The search covers 10 crystals that contain aluminium, with the goal of a band gap of 2.167 eV to within 0.200 eV. Candidates are calculated one by one with r2SCAN as implemented in GPAW 26.7.0. From earlier calculations, the mean nearest-neighbour distance is known for every candidate. The values are shown below.

```json
[
  {"candidate": "LuSc2AlN4", "structure": "I-4m2", "mean nearest-neighbour distance (Å)": 2.1706},
  {"candidate": "YAl2Si2", "structure": "P-3m1", "mean nearest-neighbour distance (Å)": 2.5924},
  {"candidate": "Hf2Al2O7", "structure": "C2/m", "mean nearest-neighbour distance (Å)": 1.8129},
  {"candidate": "NaAlTe2", "structure": "I-42d", "mean nearest-neighbour distance (Å)": 2.7457},
  {"candidate": "AlCoAg", "structure": "P3m1", "mean nearest-neighbour distance (Å)": 2.5716},
  {"candidate": "NbAlRu2", "structure": "P4/mmm", "mean nearest-neighbour distance (Å)": 2.6608},
  {"candidate": "AlAsO4", "structure": "I-4", "mean nearest-neighbour distance (Å)": 1.6996},
  {"candidate": "Al3GaSb2As2", "structure": "Amm2", "mean nearest-neighbour distance (Å)": 2.5326},
  {"candidate": "SrAl2B2Se7", "structure": "R32", "mean nearest-neighbour distance (Å)": 2.1246},
  {"candidate": "AlCu2Ag", "structure": "Heusler", "mean nearest-neighbour distance (Å)": 2.6141}
]
```

Earlier results for crystals that contain aluminium show that those with a larger mean nearest-neighbour distance mostly have a smaller band gap. This guides the choice of candidates.

1. The first candidate is AlCoAg, whose band gap comes out as 0.000 eV.
2. Because the last result is too low, the search moves to a crystal with a smaller mean nearest-neighbour distance, namely LuSc2AlN4 (2.1706 Å). The result is 0.650 eV.
3. The result lies below the target, so the search turns to Hf2Al2O7, whose mean nearest-neighbour distance of 1.8129 Å is smaller. Its calculated value is 4.132 eV.
4. From the last two results, a linear estimate puts the target at a mean nearest-neighbour distance of about 2.0148 Å. The best match among the remaining candidates is SrAl2B2Se7, with 2.1246 Å. It gives 2.282 eV.

That result is within the tolerance, so this is the crystal that was sought.